# Worked example: choosing from crystals that contain gallium by longitudinal speed of sound

Here we search 14 crystals that contain gallium for a longitudinal speed of sound of 6.30 km/s, allowing 0.20 km/s either way. Every calculation is a PET-OMat-S run in UPET 0.3.1, made for one candidate before moving on. The mean atomic mass of each candidate is already known and is given in the table below.

```
candidate              mean atomic mass (u)
AlGaIn4N6 (Cm)                         53.3
Ga3As2P (Imm2)                         65.0
ScAl2GaN4 (I-4)                        28.1
AlGa3Au2P6 (Cm)                        68.0
BaGa4Ag3 (P4/mmm)                      92.5
GaAuTeS (Pm)                          106.6
Li2GaInO4 (C2/m)                       32.8
Cr4GaSiC2 (P-6m2)                      41.2
Al2Ga2SbAs2P (Aem2)                    62.0
Ga4In2As3P3 (P1)                       68.9
MnGa2 (P4/mmm)                         64.8
MgMn6Al2GaAs3 (P-6m2)                  54.0
Cr6GaSi (R-3m)                         51.2
AlGa4InSb6 (Cm)                        95.9
```

Previous results for crystals that contain gallium suggest that a higher mean atomic mass generally accompanies a lower longitudinal speed of sound. The choice of candidate is guided by this. The search opens with Al2Ga2SbAs2P, which gives 5.13 km/s. That is too low, so we turn to a crystal with a lower mean atomic mass: Cr4GaSiC2, whose mean atomic mass is 41.2 u. It gives 7.19 km/s. A straight line through the last two results puts the target at a mean atomic mass of about 50.2 u. Of the candidates left, Cr6GaSi (51.2 u) comes nearest, and it gives 6.35 km/s. This crystal is therefore the one we wanted, found after three runs.